The task in this entry is to find the pressure at which the mean nearest-neighbour distance of NbC (rock salt) comes to 2.240 Å, with a tolerance of 0.001 Å. I use MACE-MPA-0 in MACE. For this question I am restricted to runs at 0, 2.5, 5, 7.5 and 10 GPa.

The run at 0 GPa comes first and gives 2.251 Å. The value so far is too high. Since pressure usually brings the atoms closer together, I move to 5 GPa, which gives 2.240 Å. This result lies close enough to 2.240 Å, and the search ends after two runs.